**Screening crystals of space group R3c for a target elastic constant C11**

Calculations with SevenNet-l3i5+D3(BJ) in SevenNet 0.13.0 were run on one candidate at a time to find which of 9 crystals of space group R3c had an elastic constant C11 of 273.47 GPa, within 10.00 GPa.

The following values of formation energy, one per candidate, came from earlier calculations.

| candidate | formation energy (eV/atom) |
|---|---|
| ScInO3 | -2.61 |
| ScAlO3 | -3.33 |
| Na3AsSe3 | -0.83 |
| AlInO3 | -2.33 |
| NaNbO3 | -2.46 |
| MgSiO3 | -2.72 |
| ZrZnO3 | -2.54 |
| GaInS3 | -0.63 |
| LiTaO3 | -2.76 |

For crystals of space group R3c, earlier results indicated that elastic constant C11 mostly fell as formation energy rose, with a higher formation energy giving a lower elastic constant C11. Candidates were chosen accordingly.

1. For the first candidate, ScAlO3, the calculated elastic constant C11 was 372.31 GPa.
2. To bring the value down toward the target, ScInO3 was taken next for its higher formation energy of -2.61 eV/atom. The result was 275.05 GPa.

The tolerance was met with this crystal, and the search ended.